Calculations with PBE in VASP were used to find the biaxial strain in the (10-10) plane at which the in-plane stress of La2Se2S (P-6m2) came to 1.30 GPa, to within 0.20 GPa. Runs were available for -2.4, -1.2, +1.2 and +2.4 %, and only for these.

At −1.2 %, the starting point, the result was −0.81 GPa.

It is known that more stretching needs more tensile stress. With the value too low, +2.4 % was chosen next and gave 1.42 GPa.

This lay close enough to 1.30 GPa, and the search was ended after two runs.